Among 9 crystals that contain nitrogen, I looked for one with a band gap of 1.0 eV within 0.1 eV, calculating the band gap with PBE+D3(BJ) in PySCF for one candidate at a time. The crystal structures were relaxed beforehand with PBE. The table below gives the known mean atomic mass of every candidate.

<table>
<tr><th>candidate</th><th>structure</th><th>mean atomic mass (u)</th></tr>
<tr><td>AlGaInB3P3N3</td><td>P3</td><td>31.57</td></tr>
<tr><td>AlN</td><td>wurtzite</td><td>20.49</td></tr>
<tr><td>GaAlN2</td><td>P-4m2</td><td>31.18</td></tr>
<tr><td>Al2GaB3P3N3</td><td>P31m</td><td>24.25</td></tr>
<tr><td>Si3N4</td><td>P6_3/m</td><td>20.04</td></tr>
<tr><td>AlN</td><td>zinc blende</td><td>20.49</td></tr>
<tr><td>Si3N4</td><td>Fd-3m</td><td>20.04</td></tr>
<tr><td>AlGaInN3</td><td>P3m1</td><td>42.26</td></tr>
<tr><td>InN</td><td>wurtzite</td><td>64.41</td></tr>
</table>

I chose candidates using a trend seen in earlier results for crystals that contain nitrogen: those with a higher mean atomic mass mostly have a smaller band gap. My first calculation was for AlGaInB3P3N3, giving 0.5 eV. Since the result is below the target, the next candidate was Al2GaB3P3N3, with a lower mean atomic mass of 24.25 u. This gave 1.0 eV. This crystal is therefore the one I was looking for.